Finding a crystal with the right formation energy among crystals of three elements

We have 9 crystals of three elements, and we want the one whose formation energy comes to −0.40 eV/atom, give or take 0.08 eV/atom. Each candidate gets its own LDA calculation in CP2K.

Earlier calculations give us the mean nearest-neighbour distance of every candidate, as listed here:

| candidate | mean nearest-neighbour distance (Å) |
|---|---|
| ScAl2N3 (P3m1) | 1.907 |
| Al5In3As8 (Amm2) | 2.471 |
| Sc2TeSe (P3m1) | 2.741 |
| HgZnTe2 (P3m1) | 2.666 |
| Hg3Se2S (Imm2) | 2.561 |
| PbTiO3 (P4mm) | 1.982 |
| GeBi4Te7 (P-3m1) | 3.043 |
| Al4SbAs3 (P3m1) | 2.465 |
| Mg3GeO4 (Cm) | 1.990 |

For crystals of three elements, earlier results suggest that a larger mean nearest-neighbour distance mostly goes with a higher formation energy. That tells us which candidate to try. Starting with ScAl2N3, the formation energy is −1.75 eV/atom. As the result falls short of the target, Al4SbAs3, with a larger mean nearest-neighbour distance of 2.465 Å, is calculated next and gives −0.39 eV/atom. That matches the target of −0.40 eV/atom, and we can stop after two runs.